**Search among crystals that contain tellurium for a wanted volume per atom**

The question was which of 13 crystals that contain tellurium would give a volume per atom of 24.75 Å³, with a tolerance of 0.30 Å³. Candidates were calculated one after the other with LDA in SIESTA.

The known mean atomic mass of each candidate is given below.

| candidate | mean atomic mass (u) |
|---|---|
| ScBiSb2Te6 (Pm) | 126 |
| Hg5TeSe2S2 (R3m) | 135 |
| ZrTe2 (Pa-3) | 115 |
| Mg2ZnCd3Te2Se4 (Cm) | 85 |
| Li2Nb3TeS6 (Amm2) | 51 |
| Mg3TeSeS (Imm2) | 52 |
| TiMoTe4 (P2_1/m) | 109 |
| PdMoTe4 (P-3m1) | 119 |
| InTe (P-6m2) | 121 |
| Cd2Hg2TeSeS2 (Amm2) | 112 |
| CdTe (rock salt) | 120 |
| Mg7HgTe2Se6 (Amm2) | 69 |
| Zn2Cd2TeSe3 (R3m) | 90 |

Among crystals that contain tellurium, earlier results indicated that the volume per atom was mostly larger where the mean atomic mass was higher. The search was guided by this.

1. The first candidate was CdTe, whose volume per atom came out at 26.56 Å³.
2. That was too high, so a crystal with a lower mean atomic mass came next: TiMoTe4, whose mean atomic mass was 109 u. It gave 24.95 Å³.

That result matched 24.75 Å³ within the tolerance, so the search stopped after two runs.